### Finding the pressure that gives AlB3N4 (Imm2) a desired minimum direct gap

This section seeks the pressure at which AlB3N4 (Imm2) attains a minimum direct gap of 2.66 eV, to within 0.01 eV, using revPBE+D3 as implemented in SIESTA. Calculations are available only at 0, 1.5, 3 and 4.5 GPa, so the answer can be given only in terms of these settings.

The search begins at 0 GPa, where the calculation yields 2.78 eV. The opening run used a setting at the limit of the range, and its value turned out to be too high. This left only one side of the range open, so the search moved on to 3 GPa, where the value was 2.66 eV. No further calculation is required, as this result already lies within the tolerance.